For NaTaO3 (Pnma), the share of Ta replaced by Sb is sought at which a lattice parameter b of 7.8207 Å is obtained, with a tolerance of 0.0040 Å. All runs were carried out with SevenNet-0 in SevenNet. The set of settings for which runs are possible is limited to 0, 25, 50, 75 and 100 %.

Starting at 75 %, the calculation yields 7.8030 Å. This value is too low. Since a single run does not show in which direction the setting must be changed, a second calculation is performed at 100 %, which gives 7.7874 Å.

A straight line through the last two results reaches the target at about 47 %. The nearest available setting, 50 %, gives 7.8202 Å. The result therefore agrees with the target of 7.8207 Å within the tolerance, so no further runs were made. In total, three runs were required.

In the following table, every run described above is reported in the order of execution.

```
share replaced (%)	b (Å)
75	7.8030
100	7.7874
50	7.8202
```